Question: what strain along [11-20] under uniaxial stress gives SiS2 (CdI2 type) a transverse strain of -0.08 %, within 0.02 %? The runs below use HSE06+D3 as implemented in VASP. I can run calculations only at the following settings: -1, -0.5, +0.5 and +1 %.

At +1 %, the result is -0.18 %.

Result so far: too low. It is known that a crystal that is stretched in one direction usually shrinks across it, which points to -0.5 %. That run gives 0.07 %.

A straight line through the last two runs reaches the target at about +0.40 %. The nearest available setting is +0.5 %, which gives -0.09 %.

That is within the tolerance, so the search ends here.

Table of runs, in order of execution:

```
strain (%)  transverse strain (%)
1                           -0.18
-0.5                         0.07
0.5                         -0.09
```